# Screening crystals of space group Pmm2 for a target effective electron mass

r2SCAN calculations in the unnamed code, done one candidate at a time, are used to find which of 8 crystals of space group Pmm2 has an effective electron mass within 0.02 mₑ of 0.63 mₑ.

The following table collects the band gap of the candidates, as obtained in earlier calculations.

| candidate | band gap (eV) |
|---|---|
| MgZn5Se6 | 2.04 |
| ZrSnPb2O6 | 2.80 |
| MgZn5S6 | 2.85 |
| RbYSeO | 1.20 |
| BaSrZr2O6 | 3.81 |
| MgZn5Te6 | 1.90 |
| BaSrHf2O6 | 4.27 |
| SrCaHf2O6 | 4.33 |

Among crystals of space group Pmm2, a larger band gap has mostly gone with a larger effective electron mass in earlier results. This guides which candidate to try next. The first candidate is MgZn5Se6, and its effective electron mass comes out as 0.14 mₑ. Because the last result is too low, the next choice is SrCaHf2O6, a crystal with a larger band gap (4.33 eV). It gives 0.64 mₑ. This crystal therefore meets the target of 0.63 mₑ, and the search is complete.